Among 12 films that contain mercury, we want one with a surface energy of 0.794 J/m², accepting a deviation of up to 0.020 J/m². The candidates are run one by one with Stillinger-Weber in LAMMPS.

We start from the mean nearest-neighbour distance of each candidate, which earlier calculations provide:

| candidate | crystal structure | film | mean nearest-neighbour distance (Å) |
|---|---|---|---|
| Cd3Hg2Se5(100) | I-4m2 | 8.7 Å | 2.62 |
| CdHgS2(11-20) | R3m | 8.3 Å | 2.53 |
| Cd2HgSe2S(100) | Imm2 | 8.5 Å | 2.58 |
| Hg2TeSe(11-20) | R3m | 11.2 Å | 2.68 |
| CdHg2Te3(010) | Imm2 | 13.8 Å | 2.80 |
| HgTe(110) | zinc blende | 6.9 Å | 2.80 |
| Zn5HgTe6(010) | Cm | 19.5 Å | 2.65 |
| Zn2HgSe3(100) | Imm2 | 8.2 Å | 2.49 |
| HgZnTe2(110) | I-42d | 11.1 Å | 2.68 |
| ZnHgTeSe(11-20) | P3m1 | 6.5 Å | 2.55 |
| ZnCdHg2S4(010) | Cm | 10.3 Å | 2.44 |
| ZnCdHgS3(11-20) | P3m1 | 8.2 Å | 2.43 |

We let earlier results guide the search. For films that contain mercury, those with a larger mean nearest-neighbour distance have mostly shown a lower surface energy. The first candidate is ZnCdHg2S4(010), and its surface energy comes out as 0.824 J/m². That is too high, so the next candidate should have a larger mean nearest-neighbour distance. We chose Zn2HgSe3(100), whose mean nearest-neighbour distance is 2.49 Å, and it gives 0.783 J/m². That matches the target of 0.794 J/m² within the tolerance, and the search ends after two runs.